**Finding the biaxial strain in the (0001) plane that gives LiYPCl (R3m) a target minimum direct gap**

For LiYPCl (R3m), the biaxial strain in the (0001) plane is varied until the minimum direct gap reaches 2.39 eV within 0.01 eV. Each run is a PBE+D3(BJ) calculation in VASP 6.6.1. The data set covers 0, +0.75, +1.5 and +2.25 % and no intermediate settings.

At 0 %, the starting run gives 2.29 eV. With the first run at an extreme setting and a result below the target, there is no room to go further out. The search continues with +1.5 % and obtains 2.39 eV. With the target of 2.39 eV met within the tolerance, the search ends.